# Density of Co3Pt2Si10 (I4/mmm) as a function of biaxial strain in the (100) plane

The target is a density of 6.70 g/cm³ ± 0.01 g/cm³ for Co3Pt2Si10 (I4/mmm). The required biaxial strain in the (100) plane is found from PET-OMat-S runs in UPET 0.3.1. Calculations are available only at -1.5, -1, -0.5 and 0 %.

The first run, at 0 %, gives 6.66 g/cm³. The current value is too low, and stretching a crystal usually lowers its density. The search therefore moves to −1 %, with 6.74 g/cm³.

From a straight line through the last two points, the target lies near −0.50 %. The run at −0.5 %, closest to it, yields 6.70 g/cm³. With this result within tolerance, the search for 6.70 g/cm³ ends.

All runs described above are listed below in the order performed.

```
strain (%)  density (g/cm³)
0                      6.66
−1                     6.74
−0.5                   6.70
```